## Finding the biaxial strain in the (110) plane at which HfN (rock salt) reaches a target mean nearest-neighbour distance

At which biaxial strain in the (110) plane does the mean nearest-neighbour distance of HfN (rock salt) reach 2.2690 Å, within 0.0010 Å? We answer this with r2SCAN calculations in the unnamed plane-wave code. Only a fixed set of settings can be used. These are -1.2, 0, +1.2 and +2.4 %.

We begin with +2.4 % and obtain 2.2717 Å.

From physics we know that stretching a crystal usually moves its atoms apart. The current value is too high, so we move to +1.2 %. The result is 2.2667 Å. There is no setting between +1.2 % and +2.4 %. The target, 2.2690 Å, falls between their results, but neither is close enough. The best we can do is +1.2 %, which gives 2.2667 Å. If the value changed linearly between the two, it would reach the target at about +1.8 %.